The task is to find the pressure at which the lattice parameter c of Al2Ru (I4/mmm) reaches 8.3226 Å, within 0.0100 Å. PBE calculations in VASP 6.6.1 provide the answer. The available runs cover 0, 4, 8 and 12 GPa and no settings in between.

We start at 12 GPa and obtain 8.2890 Å.

The current result is too low, and pressure usually shortens the lattice parameters. The search therefore tries 8 GPa next and obtains 8.3426 Å.

This search ends without a qualifying setting. The neighbouring settings 8 GPa and 12 GPa bracket the target of 8.3226 Å, and neither falls within the tolerance. The closest result belongs to 8 GPa, at 8.3426 Å. Linear interpolation between the two results gives about 9.5 GPa for the target.